Setting the density of ZnSe (zinc blende) by varying the pressure

The aim is the pressure at which ZnSe (zinc blende) has a density of 5.707 g/cm³, to within 0.010 g/cm³. Calculations use LDA in GPAW 26.7.0. Only the settings 0, 1, 2 and 4 GPa are available for calculation, and no values in between can be run.

The search begins at 2 GPa, with a result of 5.736 g/cm³. It is known that pressure raises the density. Because the current value is too high, the next run used 1 GPa and obtained 5.664 g/cm³. No available setting meets the tolerance. The target of 5.707 g/cm³ falls between the results of the adjacent settings 1 GPa and 2 GPa, with 2 GPa the closer at 5.736 g/cm³. By linear interpolation the target would be reached at about 1.6 GPa.